The lattice parameter c of CeGd3O4 (Amm2) depends on the pressure. The aim is a value of 10.5237 Å, within 0.0200 Å. The runs use PBE in the unnamed code. Calculations are available only at 0, 5, 10 and 15 GPa.

The search starts at 5 GPa. The result is 10.6632 Å. A result that is too high calls for a change of setting. The change is chosen because pressure usually shortens the lattice parameters. 10 GPa is taken next. It yields 10.5198 Å.

The result matches the target of 10.5237 Å within the tolerance. No further run is needed. Interpolation between the runs puts exactly 10.5237 Å at about 9.86 GPa.